Using r2SCAN in GPAW, we look for the share of Ge replaced by Si that brings the lattice parameter a of Ge (R-3) to 9.5722 Å, with a tolerance of 0.0300 Å. The available settings are limited to 0, 12.5, 50, 87.5 and 100 %.

Our first try is at 12.5 %, which gives 9.8222 Å. Too high so far. To see which way the value moves, we make a second run at 0 %, which gives 9.8981 Å. The last two runs, joined by a straight line, put the target at roughly 54 %. At 50 %, the closest setting to that, the result is 9.6610 Å.

The change helped but fell short, so we continue in the same direction to 100 %, which yields 9.4420 Å. A linear estimate from the last two runs points to about 70 %. The nearest setting we can use is 87.5 %, and it gives 9.5059 Å. Neither 50 % nor 87.5 %, which are neighbours among the settings, gives a result within the tolerance, although the target of 9.5722 Å lies between their results. The closest is 87.5 %, with 9.5059 Å. A straight line between the two points reaches the target at about 71 %.